Selection of a crystal by maximum atomic spin moment from crystals that contain tin

To find which of 14 crystals that contain tin reaches a maximum atomic spin moment of 1.84 μB to within 0.20 μB, candidates were calculated in turn using PBE+U as implemented in VASP 6.6.1.

The table below lists the candidates together with their volume per atom, taken from earlier calculations.

```
candidate              volume per atom (Å³)
K3MnSn2O7 (C2/c)                       19.6
CoSn2As2O10 (P2_1/c)                   13.7
RbMnSn3O8 (Cm)                         13.9
Eu2SnO4 (P4_2/ncm)                     15.4
Na2FeSnO4 (Pmn2_1)                     15.5
Eu2Rh3Sn5 (Cmc2_1)                     22.5
EuGe3Sn2 (Pbcm)                        26.5
Eu5Ni6Sn14Pb4 (F-43m)                  24.8
NiSn2B2O6 (P2_1/c)                     13.2
Ca3Gd4Pt4Sn13 (P4/m)                   25.6
MnSn2Pb2O8 (P2_1/m)                    15.6
Gd6Ga8Rh7Sn8 (Fm-3m)                   20.0
Sr4MnSn3O12 (P4/mmm)                   13.4
La3Cr5SnO14 (P321)                     13.8
```

Among crystals that contain tin, a larger volume per atom has in earlier results mostly gone with a larger maximum atomic spin moment, which served as a guide in choosing the next candidate.

Starting with Eu2SnO4, the calculation gives a maximum atomic spin moment of 6.73 μB. Since the value exceeds the target, the next candidate is NiSn2B2O6, whose volume per atom is smaller at 13.2 Å³. Its result is 1.79 μB. This crystal is therefore the one that was sought, and the search ended there.